Using Quantum ESPRESSO 7.5 with PBEsol, we search for the strain along [001] under uniaxial stress that brings the volume per atom of CaSe (rock salt) to 25.549 Å³ within 0.030 Å³. Calculations are available only at 0, +1, +2 and +3 %.

At +1 %, the initial calculation yields 25.369 Å³. +2 % is chosen next because the value is too low and stretching a crystal usually gives it more volume. This run gives 25.552 Å³. The search is complete after two runs, since this value matches the target within the tolerance.